Screening crystals that contain magnesium for a chosen formation energy

Here the question was which of 10 crystals that contain magnesium reaches a formation energy of −0.8416 eV/atom, to within 0.0700 eV/atom. The candidates were done one after another with LDA in VASP.

The mean atomic mass of every candidate was known beforehand. Here it is:

| candidate | mean atomic mass (u) |
|---|---|
| MgCd4SeS4 (I-4m2) | 68 |
| MgHgTe2 (R3m) | 120 |
| Mg2SiGeN4 (Pc) | 26 |
| MgCuO2 (P-6m2) | 30 |
| CaMgPt3O8 (R3m) | 60 |
| MgAg2 (Immm) | 80 |
| Mg2Zn3O5 (Cm) | 32 |
| Mg4Te3Se (P-43m) | 70 |
| Mg2Sb (antifluorite) | 57 |
| Mg3Ag5 (C222) | 77 |

A helpful pattern from earlier work on crystals that contain magnesium is that those with a higher mean atomic mass mostly have a higher formation energy. We can use that to decide which candidate to try.

For the first run I took Mg2Zn3O5, and the result is −2.2228 eV/atom.

This is less than the target, which points toward a higher mean atomic mass. MgAg2, with 80 u, gives −0.2031 eV/atom.

From a linear estimate based on the last two results, a mean atomic mass of about 65 u is needed. Among the remaining crystals MgCd4SeS4, at 68 u, is nearest to that. It gives −0.8115 eV/atom.

This is close enough to the target of −0.8416 eV/atom, so the search ends here, after three runs.